The task is to find, among 9 crystals of space group Cmcm, a crystal with a formation energy of −0.9719 eV/atom, to within 0.1000 eV/atom, calculating one candidate at a time with PBEsol in Quantum ESPRESSO 7.5.

The earlier calculations give us the mean nearest-neighbour distance of every candidate, as the table shows:

| candidate | mean nearest-neighbour distance (Å) |
|---|---|
| MgHf2O5 | 2.02 |
| MgZr2O5 | 2.02 |
| YSc3GaN5 | 2.18 |
| Cu2AuSn | 2.68 |
| LaGe | 3.10 |
| MgTi2O5 | 1.89 |
| CsAg2Cl3 | 2.69 |
| AgAuS | 2.39 |
| NaBBr4 | 2.18 |

So, going by earlier results for crystals of space group Cmcm, a larger mean nearest-neighbour distance mostly means a higher formation energy, and that is how the candidate is chosen. We start with MgZr2O5, and its formation energy comes out as −3.3073 eV/atom. The value is too low. The next choice is therefore CsAg2Cl3, which has a larger mean nearest-neighbour distance of 2.69 Å, and its result is −0.9784 eV/atom. So the search stops here, since this crystal is the one we were after, found after two runs.